Among 9 crystals of two elements, you look for a minimum direct gap of 2.048 eV, with a tolerance of 0.200 eV. The calculations run one by one in FLEUR MaX-R8.1 with PW91. You start from structures that were already relaxed with PBE. The table below lists the mean atomic mass of every candidate, which is already known.

```
candidate    structure  mean atomic mass (u)
ZnSe       zinc blende                    72
GeO2            P3_121                    35
AlN          rock salt                    20
ZnO          rock salt                    41
SiGe          wurtzite                    50
InP           wurtzite                    73
Sc2O3             R-3c                    28
Ga2O3             R-3c                    37
GeO2            rutile                    35
```

We pick candidates with a simple rule that holds for crystals of two elements: a higher mean atomic mass usually comes with a smaller minimum direct gap.

You start with SiGe, which gives 0.361 eV. Since the value falls short of the target, GeO2 (P3_121) comes next, with a lower mean atomic mass of 35 u. It gives 3.314 eV. A straight line through the last two results puts the target at a mean atomic mass of about 41 u. Of the candidates left, ZnO comes nearest with 41 u, and it gives 1.956 eV. That matches the target of 2.048 eV, and the search ends after three runs.